The task is to find, among 10 crystals that contain germanium, a crystal with an effective hole mass of 1.70 mₑ, within 0.08 mₑ. Candidates are calculated one after another with RPBE in SIESTA.

The following table gives the band gap of the candidates, as obtained in earlier calculations.

<table>
<tr><th>candidate</th><th>structure</th><th>band gap (eV)</th></tr>
<tr><td>Si2GeO6</td><td>C2</td><td>4.3</td></tr>
<tr><td>Sc2GeTe4</td><td>Cccm</td><td>0.4</td></tr>
<tr><td>Li2ZnGe2O6</td><td>P2</td><td>2.6</td></tr>
<tr><td>Si6GeSnO16</td><td>C2</td><td>3.6</td></tr>
<tr><td>Si2GeSnO8</td><td>Pmmm</td><td>1.2</td></tr>
<tr><td>SiGeO4</td><td>P2_1</td><td>3.7</td></tr>
<tr><td>GeO2</td><td>rutile</td><td>0.5</td></tr>
<tr><td>HfSi2GeO8</td><td>Immm</td><td>1.7</td></tr>
<tr><td>Ti2GeO6</td><td>C2</td><td>3.6</td></tr>
<tr><td>SiGeO4</td><td>C222_1</td><td>3.9</td></tr>
</table>

Among crystals that contain germanium, a larger band gap has mostly been found together with a larger effective hole mass in earlier results. The search makes use of this.

We begin with SiGeO4 (P2_1), which gives 2.86 mₑ.

This is too high, so a crystal with a smaller band gap is chosen next: Li2ZnGe2O6, with a band gap of 2.6 eV. It gives 4.38 mₑ.

This departs from the rule of thumb: Li2ZnGe2O6 lies further from the target. The band gap is thus not the only factor, and the search proceeds. Since the value lies above the target, Sc2GeTe4 follows, with its smaller band gap of 0.4 eV. It yields 0.50 mₑ.

A linear estimate from the last two results suggests a band gap of about 1.1 eV. The closest remaining candidate is Si2GeSnO8, at 1.2 eV, which yields 1.68 mₑ.

The search ends with Si2GeSnO8: its value of 1.68 mₑ meets the target, after four runs in total.